# The biaxial strain in the (001) plane at which Ge3SnPb2 (I-4m2) reaches a target volume per atom

This section records a search for the biaxial strain in the (001) plane that brings the volume per atom of Ge3SnPb2 (I-4m2) to 32.751 Å³, with a tolerance of 0.030 Å³. All runs use PBE in VASP 6.6.1. Calculations are available only at the following settings: -0.75, 0, +0.75 and +1.5 %.

At 0 %, the first run yields 32.286 Å³.

The next run uses +1.5 % and gives 32.741 Å³. This choice follows from the value so far being too low, since stretching a crystal usually gives it more volume.

At +1.5 %, with 32.741 Å³, the target of 32.751 Å³ is met after two runs.